### Pressure required for a target volume per atom in MgHgH3F (Amm2)

We want to find the pressure that brings the volume per atom of MgHgH3F (Amm2) to 11.5 Å³, within 0.1 Å³. The volume per atom is calculated with PBE, using the unnamed code. Only the settings 0, 2, 4 and 8 GPa can be used for the calculations.

The first run, at 0 GPa, gives 12.6 Å³.

With the result too high, the choice of the next setting follows from the fact that pressure lowers the volume per atom. Running 2 GPa gives 11.9 Å³.

The straight line through the last two points crosses the target at about 3.1 GPa. Running at 4 GPa, the closest available setting, gives 11.5 Å³.

This meets the tolerance, and no further runs are needed.

All of the runs described above appear in the table below, listed in order of execution.

| pressure (GPa) | volume per atom (Å³) |
|---|---|
| 0 | 12.6 |
| 2 | 11.9 |
| 4 | 11.5 |